Searching among crystals that contain magnesium for a given band gap

Here we search 12 crystals that contain magnesium for a band gap of 2.8 eV, allowing 0.1 eV either way. Every calculation is an r2SCAN run in VASP, made for one candidate before moving on.

Earlier calculations have provided the formation energy for every candidate. These are collected in the following table.

| candidate | structure | formation energy (eV/atom) |
|---|---|---|
| Mg3Zn3Se4S2 | P-4m2 | -1.1895 |
| Cs2MgPbBr6 | P4/mmm | -1.7627 |
| CaMgMn3O8 | Cm | -2.4474 |
| Mg2CdH6 | Fm-3m | 0.3928 |
| MgAs2P2 | P2_1/c | -0.3195 |
| Mg5Cd2Se7 | Immm | -1.2133 |
| Mg5Te4S | I-4m2 | -1.1481 |
| Li2LuMg | Heusler | 0.1051 |
| Mg3SiO | Pm-3m | -1.1359 |
| Mg2Ag4GeSnSe8 | C2 | -0.5692 |
| MgTaVO6 | Cm | -2.8717 |
| MgZnCd2O4 | R3m | -1.6753 |

For crystals that contain magnesium, earlier results indicate that the band gap is mostly smaller where the formation energy is higher. We let this steer the search.

We begin with CaMgMn3O8, and its band gap is found to be 1.9 eV. Since the value is too low, we choose MgTaVO6, with a lower formation energy of -2.8717 eV/atom, and obtain 2.7 eV. With this result we have found the crystal sought, and the search ends.